We have 13 crystals of space group Amm2 and want one whose mean nearest-neighbour distance is 2.157 Å, give or take 0.040 Å. The mean nearest-neighbour distance is calculated with VASP at the PBE level, one crystal at a time. For every candidate we already know the mean atomic mass, as shown in the following table.

| candidate | mean atomic mass (u) |
|---|---|
| LiAg3Pd2H4 | 54.74 |
| KNa2S3 | 30.21 |
| Ba2SrZr3O9 | 52.00 |
| Ag2Au2SeS | 120.12 |
| HfTiFe2H2 | 56.68 |
| CsRbPdBiAs | 121.74 |
| CuAg11Sn4 | 107.81 |
| Ta2NbVN4 | 70.22 |
| AlIn3P4 | 61.92 |
| Ba2TiSnO6 | 53.72 |
| CsRb3Pd2Bi2As2 | 117.00 |
| GaIn3As4 | 89.23 |
| BeCd2 | 77.94 |

Among crystals of space group Amm2, a higher mean atomic mass has mostly gone with a larger mean nearest-neighbour distance in earlier results, and this helps us decide what to try next.

The first candidate is LiAg3Pd2H4. Its mean nearest-neighbour distance comes out as 1.836 Å. That falls short of the target, so we choose a candidate with a higher mean atomic mass, namely GaIn3As4 at 89.23 u. The calculation gives 2.590 Å. A linear estimate from the last two results suggests a mean atomic mass of about 69.42 u. Among those left, Ta2NbVN4 is nearest at 70.22 u. Its result is 2.178 Å. This is within the tolerance, so this crystal is the one we were looking for.